# Determination of the pressure required for a target lattice thermal conductivity at 300 K in BN (zinc blende)

For BN (zinc blende), the pressure required to bring the lattice thermal conductivity at 300 K to 844.70 W/(m K), within 9.00 W/(m K), was established by a series of PET-OMat-S calculations with UPET 0.3.1. The available settings are restricted to 0, 4, 8 and 16 GPa.

At 0 GPa, a value of 760.49 W/(m K) was obtained. The first run was performed at an end of the range of settings and fell short of the target. The remaining candidates therefore lay on one side only, and the calculation was repeated with 8 GPa, giving 848.52 W/(m K). Agreement within the tolerance was thereby reached after two runs, and the search was ended.